Identification of a crystal with a target density among crystals that contain scandium

Calculations with PBEsol in the unnamed code are used to search 15 crystals that contain scandium for one with a density of 5.8 g/cm³, within 0.2 g/cm³. Only one candidate is calculated at a time.

Values of mean atomic mass, already available for all candidates, are listed here.

| candidate | mean atomic mass (u) |
|---|---|
| Sc2TaN3O (Immm) | 47 |
| YScSi2O7 (C2/c) | 27 |
| LaScAl2O6 (P-3m1) | 33 |
| ScAlAu (P6_3mc) | 90 |
| ScGaO3 (R3) | 33 |
| ScRuGe (P-62m) | 73 |
| ScBN2 (P3m1) | 21 |
| ScSbO4 (P-4m2) | 38 |
| Sc2GaN3 (Cmc2_1) | 34 |
| Sc3Al3Ga2B4N12 (P3) | 24 |
| Ba2ScTaO6 (Fm-3m) | 60 |
| YScGaInN4 (R3m) | 47 |
| Sc2AlGa4InO12 (P1) | 35 |
| YScO3 (R3c) | 36 |
| ScInN2 (P-6m2) | 47 |

For crystals that contain scandium, earlier results indicate that the density is mostly higher where the mean atomic mass is higher. This trend is used in choosing the next candidate. The search is begun with Sc2AlGa4InO12, for which 5.1 g/cm³ is obtained. As the result is too low, Sc2TaN3O is taken next, its mean atomic mass of 47 u being higher. The calculation gives 6.3 g/cm³. If the last two results are joined by a straight line, the target corresponds to a mean atomic mass of roughly 42 u. Among those not yet calculated, ScSbO4 (38 u) is nearest, and the result is 5.9 g/cm³. The crystal sought has thus been found, after three runs.